**Selecting from crystals that contain mercury by Young's modulus**

Which of 8 crystals that contain mercury has a Young's modulus of 43.11 GPa, within 0.60 GPa? We calculate the Young's modulus candidate by candidate with PET-OMAD-S+D3(BJ) in UPET. We take the formation energy of each candidate from earlier calculations and collect it in the table below.

```
candidate,formation energy (eV/atom)
Zn3Cd2HgTe3Se3 (P31m),-0.297
ZnCd2HgS4 (P3m1),-0.584
ZnCdHgS3 (Imm2),-0.576
Zn2CdHg2Te5 (Imm2),-0.187
MgBeHgS3 (P3m1),-0.857
ZnCd3HgTe5 (Cm),-0.229
MgCdHgS3 (P3m1),-0.795
ZnHg2Te3 (Imm2),-0.128
```

Among crystals that contain mercury, a higher formation energy has mostly gone together with a lower Young's modulus in earlier results, and the search makes use of this. We begin with ZnHg2Te3 and find 36.78 GPa. This is too low, so we take a crystal with a lower formation energy next: Zn3Cd2HgTe3Se3, whose formation energy is −0.297 eV/atom. It gives 40.21 GPa. Too low. Next comes ZnCdHgS3, with a lower formation energy of −0.576 eV/atom. We obtain 52.96 GPa. After three runs, we stop the search. Judging from the results and the rule that guides the search, the wanted crystal has a formation energy between −0.576 eV/atom and −0.297 eV/atom. No remaining candidate has a formation energy in this interval. Of the computed crystals, Zn3Cd2HgTe3Se3 comes closest, with 40.21 GPa.